Finding the biaxial strain in the (001) plane that sets the density of Hg3Bi2S2Cl8 (C2/m)

This search finds the biaxial strain in the (001) plane for which the density of Hg3Bi2S2Cl8 (C2/m) equals 5.85 g/cm³ within 0.01 g/cm³. Calculations: r2SCAN+D3(BJ), VASP 6.6.1. The available settings are -3, -2, -1 and 0 %. No other settings can be run.

The first run, at 0 %, gives 5.68 g/cm³.

So far the result is too low. We know that stretching a crystal usually lowers its density. This points to −1 %, which gives 5.73 g/cm³.

A linear estimate from the last two runs points to about −3.4 %. We run the nearest setting, −3 %, and get 5.84 g/cm³.

The value is close enough. The search ends after three runs.